Ionisation energy among films with (11-20) faces

Which of 13 films with (11-20) faces has an ionisation energy of 6.4 eV, within a tolerance of 0.1 eV? To answer this, the ionisation energy is computed for each candidate in turn with PW91 in GPAW. Structural relaxation preceded these calculations and was performed with PBE. For each candidate the band gap is known from prior calculations, as set out below.

| candidate | crystal structure | film | band gap (eV) |
|---|---|---|---|
| Ga2SbP(11-20) | P3m1 | 6.2 Å | 0.418 |
| MgZnTe2(11-20) | P3m1 | 11.2 Å | 2.015 |
| Ga2PN(11-20) | P3m1 | 7.1 Å | 1.062 |
| SrHfCO(11-20) | R3m | 6.9 Å | 0.834 |
| GaInS3(11-20) | R3c | 6.4 Å | 1.122 |
| CdSiAs2(11-20) | – | 8 Å, As at the surface | 0.342 |
| PdPtTe2(11-20) | R3m | 4.0 Å | 0.238 |
| In2AsP(11-20) | R3m | 6.4 Å | 0.630 |
| MgZnSe2(11-20) | P3m1 | 4.1 Å | 3.056 |
| MnCdSe2(11-20) | R3m | 8.6 Å | 0.472 |
| AlInCu2O4(11-20) | P-3m1 | 7.8 Å | 0.285 |
| MgCdS2(11-20) | P3m1 | 8.2 Å | 2.433 |
| InN(11-20) | wurtzite | 3.6 Å | 1.071 |

Prior results for films with (11-20) faces suggest that the ionisation energy is mostly higher where the band gap is larger, and the search makes use of this relation.

The first calculation concerns PdPtTe2(11-20) and yields an ionisation energy of 5.2 eV. This result is too low, so a crystal with a larger band gap is taken next: GaInS3(11-20), whose band gap is 1.122 eV. It gives 6.2 eV. Because this value is below the target, the next calculation concerns MgZnTe2(11-20), whose band gap is larger, at 2.015 eV. It returns 5.6 eV. For MgZnTe2(11-20), the result moved away from the target in spite of the rule of thumb. Evidently the band gap is not all that matters, and further candidates are considered. Since the value falls short of the target, the search turns to a crystal with a larger band gap, namely MgZnSe2(11-20) (3.056 eV). The result is 6.3 eV. Accordingly, this is the crystal sought, and no further candidates need to be examined.